At which pressure does the density of NaF (rock salt) come to 2.63 g/cm³, within 0.02 g/cm³? This was determined from PBE calculations in the unnamed code. It should be kept in mind that calculations are possible at -2, -1, 0, 0.3, 0.7, 1.5, 3, 5, 7.5 and 10 GPa and at no other settings.

At 0 GPa, a value of 2.68 g/cm³ is obtained. The value so far is too high. Since pressure raises the density, the next run uses -1 GPa, which gives 2.62 g/cm³. This falls within the tolerance, so the search is complete after two runs.